**A search of films that contain phosphorus for a specified electron affinity**

Among 9 films that contain phosphorus, one is sought whose electron affinity equals 4.14 eV within 0.03 eV. The candidates are calculated one after the other with HSE06@PBE in GPAW. The geometries used here come from a relaxation carried out beforehand with r2SCAN. The band gap of each candidate is known from earlier calculations and is listed below.

```
candidate        crystal structure    film  band gap (eV)
AlIn2As2P(010)                Imm2  12.5 Å            1.7
HgP4(010)                   P2_1/c  13.0 Å            1.0
AlInSbP(11-20)                 R3m   6.4 Å            1.0
Ga3InAs2P2(010)                 Cm  10.0 Å            1.5
AlInAsP(100)                Pmn2_1   4.1 Å            2.6
GaInP2(11-20)                 P3m1   8.0 Å            2.4
BaCd2P2(11-20)               P-3m1   4.5 Å            1.7
GaIn3P4(010)                    Cm   4.1 Å            2.7
AlIn2P3(010)                    Cc   7.0 Å            2.2
```

Among films that contain phosphorus, the electron affinity has in earlier results mostly fallen as the band gap rises, and the search is guided accordingly.

1. For AlIn2P3(010), the first candidate, the calculation gives 3.54 eV.
2. The value is too low. Taking AlIn2As2P(010) next, whose band gap is 1.7 eV and thus smaller, gives 3.61 eV.
3. To raise the result, the search moves to a smaller band gap: HgP4(010), with 1.0 eV, gives 4.15 eV.

At 4.15 eV, the result for HgP4(010) meets the target of 4.14 eV, and the search is complete after three runs.